Finding a suitable volume per atom among crystals that contain phosphorus

The aim is to find, among 16 crystals that contain phosphorus, a crystal whose volume per atom is 21.76 Å³ to within 0.70 Å³. Candidates were calculated one after another using AM05 in VASP 6.6.1.

Each candidate is listed below together with its known mean atomic mass.

```
candidate   structure  mean atomic mass (u)
Al2Ga2InP5       Imm2                  46.3
CaNi2P2        I4/mmm                  43.9
Ga3In2P5          R3m                  59.4
Ga3CuP2S2       P-4m2                  49.8
RuP2             Pnnm                  54.3
CaPbP           P-6m2                  92.8
Al5SbAsP3          Pm                  42.5
InPS4             I-4                  45.7
AlGaPN           Pmm2                  35.4
AlInP2           R-3m                  50.9
In5Sb4P           R3m                 109.2
GaB2PN2         I-4m2                  25.1
GaP          wurtzite                  50.3
AlGa4P5         I-4m2                  46.1
GaInP2          P-4m2                  61.6
BaPbP           P-6m2                 125.2
```

Among crystals that contain phosphorus, a higher mean atomic mass has in earlier results mostly gone together with a larger volume per atom, and the search makes use of this.

The value obtained for AlInP2, the starting candidate, is 18.05 Å³. To raise the result, a candidate with a higher mean atomic mass is needed. GaInP2, at 61.6 u, gives 22.72 Å³. Linear estimate from the last two points: target at a mean atomic mass of about 59.4 u. Closest remaining candidate: Ga3In2P5, at 59.4 u. Result: 22.24 Å³. This is the crystal that was looked for, and the search concludes after three runs.